Target: a band gap of 2.79 eV, with a tolerance of 0.09 eV. Candidates: 11 crystals that contain gallium. Each is calculated in turn with PBE in VASP 6.6.1.

Earlier calculations give the following values of volume per atom for the candidates:

| candidate | structure | volume per atom (Å³) |
|---|---|---|
| GaInP2 | R-3m | 19.159 |
| GaHgSe2 | I-42m | 25.851 |
| Ga3InSb2As2 | Amm2 | 28.349 |
| AlGa6InN8 | Pm | 12.113 |
| Al5GaN6 | R32 | 10.213 |
| Al2GaIn2N5 | R3m | 12.956 |
| Ga2In3As3N2 | R3m | 21.742 |
| Ga4AsN3 | P3m1 | 14.314 |
| Al3GaIn2As6 | Cm | 25.422 |
| Ga3AlN4 | P-43m | 11.478 |
| Ga6As | R-3m | 24.206 |

Earlier results for crystals that contain gallium show that those with a larger volume per atom mostly have a smaller band gap. We use this to guide the choice.

First up is GaInP2, which gives 0.00 eV. The result is below the target, which points to a crystal with a smaller volume per atom. For Al5GaN6, with a volume per atom of 10.213 Å³, the value obtained is 2.76 eV. That matches the target within the tolerance. This crystal is the one we were looking for.